**Selecting among crystals that contain indium by their Debye temperature**

This page records a search among 16 crystals that contain indium for a Debye temperature of 479.3 K (tolerance 10.0 K). Each candidate was calculated individually with PBEsol as implemented in Quantum ESPRESSO 7.5.

The mean nearest-neighbour distance of each candidate is known from earlier calculations and is listed in the table below.

| candidate | structure | mean nearest-neighbour distance (Å) |
|---|---|---|
| AlInO3 | R3m | 1.938 |
| LiInGe | half-Heusler | 2.718 |
| YIn2Cu3O6 | C2/m | 1.914 |
| Al3InP4 | P-43m | 2.393 |
| InP | P4_2/mnm | 2.524 |
| Sc6InSnB2 | Fm-3m | 2.498 |
| AlGaIn2Sb4 | P3m1 | 2.712 |
| La3InC | Pm-3m | 2.798 |
| GaIn2N3 | P-3m1 | 2.232 |
| GaInAsP | Pmm2 | 2.447 |
| YInS2 | R3m | 2.810 |
| Y2InN3 | Immm | 2.384 |
| Y3InN4 | Cmmm | 2.382 |
| InAsO3 | R3m | 1.868 |
| AlGa2InO6 | P-3m1 | 1.961 |
| VInO4 | Cmcm | 1.777 |

Among crystals that contain indium, a larger mean nearest-neighbour distance has in earlier results mostly gone together with a lower Debye temperature, and the search makes use of this.

Starting with La3InC, the result is 259.1 K. As the result falls short of the target, the search moves to a smaller mean nearest-neighbour distance. The next candidate, Y3InN4 (2.382 Å), yields 550.2 K. Linear estimate from the last two points: target at a mean nearest-neighbour distance of about 2.483 Å. Closest remaining candidate: Sc6InSnB2, at 2.498 Å. Result: 478.8 K. The result falls within the tolerance, so this crystal is the one that was looked for, and the search ends after three runs.